The volume per atom of HfNbC2 (P4/mmm) was to be brought to 12.11 Å³, within 0.04 Å³, by choice of the biaxial strain in the (001) plane. The runs used PBEsol in the unnamed plane-wave code. Runs were possible only at the following settings: 0, +1.5, +3 and +4.5 %.

The search began at 0 %, which gave 11.57 Å³. The result up to this point was too low, and stretching a crystal usually gives it more volume. The search therefore went on with +3 %, which gave 12.14 Å³. With this the target was reached within the tolerance. The search took two runs in total. The runs, interpolated, placed an exact 12.11 Å³ near +2.84 %.